## Setting the density of BiSbTe3 (Cm) by means of pressure

The target is a density of 7.7 g/cm³ for BiSbTe3 (Cm), with a tolerance of 0.1 g/cm³. The setting varied is the pressure. Each run uses PBE+D3(BJ) in VASP 6.6.1. Calculations are available only at 0, 1, 2 and 3 GPa.

The starting point is 0 GPa. There the value is 7.5 g/cm³.

A result that is too low calls for a change of setting. The change is chosen because pressure raises the density. 2 GPa is taken next. It yields 7.9 g/cm³.

By a straight line through the last two results, the target lies at about 1.0 GPa. Of the available settings, 1 GPa is nearest. It yields 7.7 g/cm³.

This value is close enough to the target. The search is complete.